### Identifying a crystal with a prescribed maximum zone-centre phonon frequency without LO shift among crystals of the Cu3Au type

Among 10 crystals of the Cu3Au type, one with a maximum zone-centre phonon frequency without LO shift of 222 cm⁻¹ within 6 cm⁻¹ is sought. Candidates are calculated one after the other with PET-OMat-S using UPET 0.3.1.

Values of the volume per atom, obtained in earlier calculations, are available for all candidates and are given below.

```
candidate  volume per atom (Å³)
AgPt3                      16.0
NiW3                       14.9
TiPt3                      15.3
ZnAl3                      16.3
Co3Pd                      12.1
TiCo3                      11.4
NbCo3                      12.1
Ni3Sb                      12.9
Hf3Ag                      20.9
AgAu3                      17.9
```

As earlier results for crystals of the Cu3Au type show, those with a larger volume per atom mostly have a lower maximum zone-centre phonon frequency without LO shift, and this relationship informs the order in which candidates are examined.

The search begins with TiPt3, for which the calculation gives 168 cm⁻¹.

The result is below the target, which points to a crystal with a smaller volume per atom. For Co3Pd, with a volume per atom of 12.1 Å³, the value obtained is 236 cm⁻¹.

The straight line defined by the last two results reaches the target at a volume per atom of approximately 12.8 Å³. The next calculation is therefore made for Ni3Sb, whose volume per atom of 12.9 Å³ is closest, and gives 243 cm⁻¹.

The value obtained for Ni3Sb moved in the wrong direction, indicating that the volume per atom is not all that governs the result. Since the result exceeds the target, the next candidate is chosen with a larger volume per atom. This is NiW3, with a volume per atom of 14.9 Å³, and its calculation yields 223 cm⁻¹.

The deviation from the target lies within the tolerance. This crystal is accordingly the one sought, found after four runs.